**Finding the pressure at which Cu2WSe2S2 (Fmm2) has a given volume per atom**

The task is to find the pressure at which Cu2WSe2S2 (Fmm2) has a volume per atom of 19.6 Å³. A deviation of 0.1 Å³ is allowed. Each run is a calculation with PBE+D3(BJ), done in GPAW 26.7.0. The allowed settings are 0, 2, 4 and 6 GPa. We cannot run a calculation at any other setting.

The first setting is 0 GPa. The value there is 21.6 Å³.
The value so far is too high. We know that pressure lowers the volume per atom. So the next setting is 2 GPa, on the side this points to. It gives 20.4 Å³.
By a linear estimate, the target is reached at about 3.3 GPa. We take 4 GPa, the nearest setting. The run gives 19.6 Å³.
This is within the tolerance, so the search ends.

The next table sums up every run described above. The order is the order of the runs.

| pressure (GPa) | volume per atom (Å³) |
|---|---|
| 0 | 21.6 |
| 2 | 20.4 |
| 4 | 19.6 |